Biaxial strain in the plane normal to [001] needed for a given band gap in CoCl2 (CdI2 type)

Which biaxial strain in the plane normal to [001] gives CoCl2 (CdI2 type) a band gap of 1.25 eV, to within 0.02 eV? r2SCAN+rVV10 runs in the unnamed plane-wave code settle this. Runs are possible only at the following settings: -4.03, -2.45, 0, +0.99, +2.32 and +4.43 %.

The first run, at -2.45 %, gives 1.40 eV. Too high. With one run the direction is unknown, so a second run is made at +2.32 %. It gives 1.57 eV.

Since the last step led away from the target, the search turns to -4.03 %, which gives 1.25 eV. The result is close enough to 1.25 eV, and the search is complete after three runs.